The aim is to find the pressure at which the density of Ti (bcc) reaches 5.4 g/cm³, within 0.1 g/cm³. Calculations with MACE-MPA-0 in MACE answer this. Only the settings 0, 5, 10 and 20 GPa were available for the runs.

The first run, at 0 GPa, gives 4.7 g/cm³.

The value obtained so far is too low. Since pressure raises the density, the search moves to 10 GPa. This run gives 5.1 g/cm³.

Fitting a straight line to the last two runs points to about 17.5 GPa. We take 20 GPa as the nearest option. The result is 5.3 g/cm³.

The result is within the tolerance. No further runs are needed.